### Matching a wanted lattice parameter a within crystals of space group P-42m that contain nitrogen

We search 11 crystals of space group P-42m that contain nitrogen for a lattice parameter a of 4.580 Å, allowing 0.010 Å. The lattice parameter a of each candidate is computed separately with MACE-MPA-0 in MACE.

The mean atomic masses of the candidates, known in advance, are:

```
candidate   mean atomic mass (u)
Al2GaInN4                     37
Sc2Ga5InN8                    42
AlGaB2N4                      22
Ga5InAs2N8                    45
ScGa2InN4                     44
GaIn6BN8                      55
ScAl2GaN4                     28
AlIn6BN8                      52
AlGaIn2N4                     48
Al2Ga5InN8                    39
ScIn6BN8                      54
```

Among crystals of space group P-42m that contain nitrogen, a higher mean atomic mass has mostly gone with a larger lattice parameter a in earlier results, and the search uses this as a guide. We begin with AlGaB2N4, which gives 4.003 Å. This is too low, so the next candidate has a higher mean atomic mass: AlGaIn2N4, with 48 u. It gives 4.704 Å. This is too high, so the next candidate has a lower mean atomic mass: Sc2Ga5InN8, with 42 u. It gives 4.682 Å. Too high. The next choice is Al2GaInN4, whose mean atomic mass of 37 u is lower, and its result is 4.579 Å. That meets the target of 4.580 Å within the tolerance. The search ends here, after four runs.